At which biaxial strain in the (010) plane does the maximum atomic spin moment of LaCoO3 (Imma) reach 1.106 μB, within 0.008 μB? Answered by PBEsol calculations in GPAW. Choice of setting is restricted to -4.5, -3, -1.5 and 0 %.

Start at -4.5 %, giving 0.806 μB.
Too low at the first run, which used the outermost setting. The next run therefore uses -1.5 % and gives 1.091 μB.
Still short of the target. Continuing to 0 % gives 1.111 μB.
This is within tolerance, and the search ends after three runs.
Interpolated between the runs, the setting for exactly 1.106 μB is about -0.37 %.